# Matching a target ionisation energy within films with (11-20) faces

A crystal is sought among 16 films with (11-20) faces whose ionisation energy lies within 0.070 eV of 6.101 eV. The candidates are calculated in turn with r2SCAN, run in GPAW. Before these calculations, the structures had been relaxed with a different method, PBE.

The band gap of each candidate is known from earlier calculations and is listed below.

```
candidate         crystal structure                     film  band gap (eV)
AlP(11-20)                 wurtzite                    7.8 Å          2.255
GaAlAs2(11-20)                  R3m                    8.1 Å          1.427
LiGaAsI(11-20)                  R3m                   12.4 Å          1.371
BeGeAsP(11-20)                  R3m                    9.5 Å          0.216
CuAgCl2(11-20)                 P3m1                    7.9 Å          1.626
SiGe3(11-20)                   P3m1         12.0 Å, H-capped          1.130
CdSiAs2(11-20)                    –   8 Å, As at the surface          0.518
Ge2PbTe3(11-20)                   –  13 Å, Pb at the surface          0.678
Pb2SeS(11-20)                  R-3m                    8.6 Å          1.575
GaAlP2(11-20)                   R3m                    5.8 Å          0.774
Li2ZnCdP2(11-20)                R3m                    8.4 Å          1.449
GaInAs2(11-20)                 P3m1                    6.3 Å          1.121
Li3P(11-20)                P6_3/mmc                    4.2 Å          1.080
LiGaS2(11-20)                   R3m                    9.0 Å          2.236
MgCdTe2(11-20)                 P3m1                    4.6 Å          2.983
SiGe(11-20)                   P-3m1          9.9 Å, H-capped          1.355
```

The choice is guided by a trend seen in earlier results for films with (11-20) faces: where the band gap is larger, the ionisation energy is mostly higher. First, Li3P(11-20) is calculated, with an ionisation energy of 3.187 eV. The last value is too low. Choosing a larger band gap leads to MgCdTe2(11-20), with a band gap of 2.983 eV, which gives 6.072 eV. Since this value is within the tolerance of the target, the crystal is the one sought, found after two runs.